The aim is to find the pressure that brings the lattice parameter a of MgNi3C (Pm-3m) to 3.7622 Å, within a tolerance of 0.0040 Å. The calculations are carried out with PBE in VASP. Calculations could be carried out only at the following settings: 0, 3, 6, 9 and 12 GPa.

The series began at 0 GPa, with a result of 3.8196 Å.

It is known that pressure usually shortens the lattice parameters. As the present value is too high, the search moved to 3 GPa, which gave 3.7984 Å.

According to a linear estimate based on the last two runs, the target lies at about 8.1 GPa. The nearest possible setting is 9 GPa, and it gave 3.7605 Å.

The result agrees with the target of 3.7622 Å within the tolerance, so no further runs are needed. The search took three runs.